Using PBE in CP2K 2026.2, we calculate the mean nearest-neighbour distance of 14 crystals of space group R-3m one by one until one reaches 2.687 Å within 0.030 Å.

The table lists the mean atomic mass of each candidate, which is already known.

```
candidate	mean atomic mass (u)
TiMo	71.9
ScCuTe2	90.9
W4Mo	166.3
Al2Ni3Cu3	52.6
YScN2	40.5
KSbS2	56.2
Sc3AlN4	27.2
CoPd3Si8	50.2
In2CO	64.4
TaNbC2	74.5
CuRu3	91.7
Y3AlN4	43.7
LiMoO2	33.7
PtPbH6	51.0
```

Among crystals of space group R-3m, a higher mean atomic mass mostly goes with a larger mean nearest-neighbour distance, according to earlier results. The search uses this to pick the next candidate. Our first calculation, on YScN2, returns 2.338 Å. Since the value lies below the target, we choose a higher mean atomic mass and calculate TaNbC2 (74.5 u), which gives 2.226 Å. With TaNbC2, the value moves away from the target despite the rule of thumb. The mean atomic mass is thus not the only factor, and we go on. Since the value lies below the target, we choose a higher mean atomic mass and calculate CuRu3 (91.7 u), which gives 2.667 Å. The search therefore ends with this crystal after three runs.